Among 11 crystals of two elements, I looked for one with a Debye temperature of 241.9 K, within 20.0 K, calculating the Debye temperature with r2SCAN+SOC in VASP for one candidate at a time.

The following table gives the mean nearest-neighbour distance of the candidates, taken from earlier calculations.

```
candidate,mean nearest-neighbour distance (Å)
YSb (rock salt),3.105
YPt3 (Cu3Au type),2.898
Ge3As4 (P-43m),2.474
YBi (rock salt),3.157
YPb3 (Cu3Au type),3.438
InSb (wurtzite),2.838
ScN (rock salt),2.254
TaP (I4_1md),2.527
InAs (wurtzite),2.642
ScIn3 (Cu3Au type),3.179
ScAl3 (Cu3Au type),2.889
```

For crystals of two elements, earlier results indicate that the Debye temperature is mostly lower where the mean nearest-neighbour distance is larger. The choice of candidates followed this.

Starting with YPt3, I obtained a Debye temperature of 283.7 K. To bring the value down, the next crystal needed a larger mean nearest-neighbour distance. I took YSb, with 3.105 Å, and the result was 278.1 K. Since this exceeds the target, I turned to a crystal with a larger mean nearest-neighbour distance, namely YBi (3.157 Å), and obtained 223.7 K. That result identifies the crystal I was looking for, and no further candidates were examined.